**Screening crystals of space group Pbcm that contain nitrogen for a target band gap**

This search looks for a crystal with a band gap of 3.936 eV, within 0.040 eV, among 8 crystals of space group Pbcm that contain nitrogen. Each candidate is calculated separately with PBEsol as implemented in VASP. The volume per atom of each candidate is known from earlier calculations and is listed below.

```
candidate  volume per atom (Å³)
RbCSN                      22.8
KTeCN                      24.9
RbC2N3                     17.9
NaCSN                      17.5
KSeCN                      22.1
CsCSN                      25.8
KCSN                       20.5
KCNO                       16.0
```

Earlier results for crystals of space group Pbcm that contain nitrogen show that those with a larger volume per atom mostly have a smaller band gap. This guides the choice of candidates.

RbC2N3 is calculated first. Its band gap is 4.572 eV. Since the value exceeds the target, the search moves to a larger volume per atom and takes KSeCN (22.1 Å³). Its result is 3.468 eV. The last two results, taken on a straight line, reach the target at a volume per atom of approximately 20.3 Å³. The candidate closest to this value is KCSN (20.5 Å³), for which the result is 3.917 eV. The result agrees with the target of 3.936 eV within the tolerance, and this crystal is therefore the one that was sought.